HfTi2O5 (Cm): adjusting biaxial strain in the (001) plane to reach a chosen volume per atom

At which biaxial strain in the (001) plane does HfTi2O5 (Cm) have a volume per atom of 11.591 Å³, within 0.030 Å³? We answer this question with r2SCAN calculations in the unnamed plane-wave code. The calculations are possible at -2.4, -1.2, 0, +1.2 and +2.4 % and at no other setting.

The first run, at 0 %, gives 11.756 Å³. So far the result is too high. We know that stretching a crystal usually gives it more volume. This points to -2.4 %, which yields 11.408 Å³. Drawing a straight line through the last two results, we place the target at about -1.1 %. At -1.2 %, the nearest setting we can use, the result is 11.578 Å³. Since the value is within the tolerance, the search ends.